## The minimum direct gap of crystals of three elements compared with a target value

Among 13 crystals of three elements, a crystal with a minimum direct gap of 1.1 eV, within 0.1 eV, is sought. Calculations with PBEsol in GPAW are carried out for one candidate after another.

The candidates are listed below together with their known mean atomic mass.

```
candidate              mean atomic mass (u)
AlSbP2 (Cm)                            52.7
YAlO3 (R-3)                            32.8
AlIn2N3 (Immm)                         49.8
Ga2HgS4 (I-4)                          66.9
Cs2SiSe4 (C2/m)                        87.1
VPO5 (P4/n)                            23.1
YGaO3 (P6_3/mmc)                       41.3
CdSnSe2 (R3m)                          97.3
Ba2ZnAs2 (Ibam)                        98.0
HfSiO4 (P-3m1)                         45.1
ScAl3N4 (Pm-3m)                        22.7
Ba3B2As4 (P2_12_12_1)                  81.5
SrZn2As2 (P-3m1)                       73.6
```

Earlier results for crystals of three elements show that those with a higher mean atomic mass mostly have a smaller minimum direct gap. This was used to guide the choice of candidates.

For the first candidate, YAlO3, a value of 4.8 eV is found. Since the value is too high, a candidate with a higher mean atomic mass is chosen. Ba2ZnAs2 (98.0 u) gives 0.6 eV. A straight line through the last two results puts the target at a mean atomic mass of about 90.2 u. Of the remaining candidates, Cs2SiSe4 comes closest with 87.1 u, and it gives 1.9 eV. A straight line through the last two results puts the target at a mean atomic mass of about 93.8 u. Of the remaining candidates, CdSnSe2 comes closest (97.3 u), and it gives 1.2 eV. The target of 1.1 eV is matched within the tolerance by this crystal, and the search was closed after four runs.